Finding the strain along [11-20] under uniaxial stress that gives CdCl2 (R-3m) a desired band gap

The question addressed here is at which strain along [11-20] under uniaxial stress the band gap of CdCl2 (R-3m) reaches 3.134 eV, within 0.005 eV, and it is answered by LDA calculations in Elk 10.4.9. Structural relaxation had been performed earlier with PBE+D3(BJ), and the resulting crystal structures were used as they were. Calculations are available only at -2, -1, 0, +1 and +2 %, so the answer can be given only in terms of these settings.

Starting at +1 %, the first run returns 3.062 eV.

The result falls short of the target, and because one run gives no indication of direction, a second run at -1 % is needed. It returns 3.111 eV.

From a straight line through the last two results, the target should be reached at about -1.9 %, and the run at the nearest available setting, -2 %, yields 3.131 eV.

No further calculation is required, as this result already lies within the tolerance.